## Which biaxial strain in the (100) plane gives Mg2AlCuSe4 (I-42m) the wanted band gap

This search sought the biaxial strain in the (100) plane giving Mg2AlCuSe4 (I-42m) a band gap of 1.352 eV, within 0.006 eV. All runs used PBEsol with GPAW 26.7.0. Runs were possible only at -3, -1.5, 0, +1.5 and +3 %.

A first calculation at 0 % returned 1.370 eV. Since the result was too high and the direction was not yet known, a run at +3 % was added. It returned 1.275 eV. With the target between the values at 0 % and +3 %, the next setting was +1.5 %. It returned 1.339 eV. Results for the neighbouring settings 0 % and +1.5 % fell on either side of 1.352 eV, both outside the tolerance, so no setting was found. Interpolating linearly gave about +0.9 %. The closest run was +1.5 %, with 1.339 eV.